The aim is to find which of 11 crystals that contain zinc has a band gap of 0.82 eV, to within 0.10 eV. The band gap is calculated with r2SCAN in the unnamed plane-wave code, one candidate at a time. Each structure had first been relaxed with PBE. Each candidate is listed below together with its mean atomic mass, which is already known.

| candidate | structure | mean atomic mass (u) |
|---|---|---|
| Zn3Sb2 | P4_2/nmc | 88 |
| Zn2Hg2Te3Se | R3m | 124 |
| Mg3ZnSn2O8 | Pm | 36 |
| Zn2Co6BN | P4/mmm | 51 |
| Mg2Zn2Si4P5N3 | P1 | 31 |
| Zn3GeO4 | R3m | 42 |
| Zn3CdHgSe5 | Imm2 | 90 |
| ZnCd4Hg3Se8 | Cm | 109 |
| Mg4ZnO5 | R-3m | 24 |
| Zn2Cd3O5 | R-3m | 55 |
| MgZn6O7 | C2/m | 38 |

Previous work on crystals that contain zinc shows that a higher mean atomic mass usually goes with a smaller band gap. Within crystals that contain zinc, this serves as a guide when choosing which candidate to calculate.

The first candidate is Mg3ZnSn2O8, with a band gap of 2.90 eV.

This is too high, so the next candidate has a higher mean atomic mass: Zn3CdHgSe5, with 90 u. It gives 0.84 eV.

The crystal sought has therefore been found, after two runs.